Which of the crystals of space group Pmm2 that contain molybdenum has the wanted longitudinal speed of sound?

We have 15 crystals of space group Pmm2 that contain molybdenum. We look for one with a longitudinal speed of sound of 5.020 km/s, within 0.100 km/s. Each candidate is calculated separately with MACE-MPA-0, using MACE. Earlier calculations give the mean nearest-neighbour distance of each candidate. They are listed below.

| candidate | mean nearest-neighbour distance (Å) |
|---|---|
| NbPt2Mo | 2.75 |
| TaMoN2 | 2.20 |
| ZrMoS2 | 2.53 |
| CrMo7N8 | 2.13 |
| Nb7MoN8 | 2.20 |
| TaCo8NiMo2 | 2.53 |
| AlPt2Mo | 2.72 |
| TaPt2Mo | 2.76 |
| AgPt2IrMo4 | 2.73 |
| Pt2WMo | 2.73 |
| CrNi6Mo | 2.50 |
| VMoN2 | 2.12 |
| PtIrWMo | 2.74 |
| WMoN2 | 2.16 |
| Ta2WMoC4 | 2.22 |

Earlier results for crystals of space group Pmm2 that contain molybdenum show that those with a larger mean nearest-neighbour distance mostly have a lower longitudinal speed of sound. We use this to choose the next candidate.

We start with AgPt2IrMo4. The result is 5.337 km/s. The value exceeds the target. Next is TaPt2Mo, with a larger mean nearest-neighbour distance, namely 2.76 Å. The calculation gives 4.678 km/s. The result lies below the target. So we turn to PtIrWMo, which has a smaller mean nearest-neighbour distance of 2.74 Å. Its value is 5.368 km/s. The value is above the target. The next candidate should have a larger mean nearest-neighbour distance. We take NbPt2Mo, whose mean nearest-neighbour distance is 2.75 Å. The result is 5.005 km/s. The search ends here, since this crystal is the one we looked for.